The search looks among 12 crystals of space group P3m1 for one with a minimum direct gap of 1.7 eV, within 0.1 eV. Candidates are calculated one by one with HSE06@PBE in GPAW 26.7.0. Before these calculations, all structures had been relaxed with PBEsol.

Known values of the mean atomic mass for all candidates are given below.

| candidate | mean atomic mass (u) |
|---|---|
| Y2GaBN4 | 39 |
| CaZnCdO3 | 44 |
| Zn3CdSeS3 | 60 |
| AlInAs2 | 73 |
| Mg3HgSeS3 | 56 |
| AlGa5Sb6 | 92 |
| Zn2CdS3 | 57 |
| MgCd3TeSe3 | 91 |
| HfC | 95 |
| Al3SbP2 | 44 |
| Zn4SiGeO8 | 35 |
| Ga5InP6 | 54 |

Earlier data on crystals of space group P3m1 show that the minimum direct gap is mostly smaller where the mean atomic mass is higher. This holds for crystals of space group P3m1 and directs the search.

The search starts with Zn4SiGeO8, which gives 3.8 eV. Since the value is above the target, AlGa5Sb6 is chosen for its higher mean atomic mass of 92 u. Its result is 0.7 eV. A linear estimate from the last two results gives a mean atomic mass of about 74 u. Of the remaining candidates, AlInAs2 (73 u) is closest. It yields 1.2 eV. A straight line through the last two points suggests a mean atomic mass of about 54 u, so Ga5InP6, with 54 u, is next. It gives 2.0 eV. The last two results, joined by a straight line, point to a mean atomic mass of about 61 u. Zn3CdSeS3, at 60 u, is the closest left and gives 1.7 eV. The crystal matches the target of 1.7 eV. The search ends after five runs.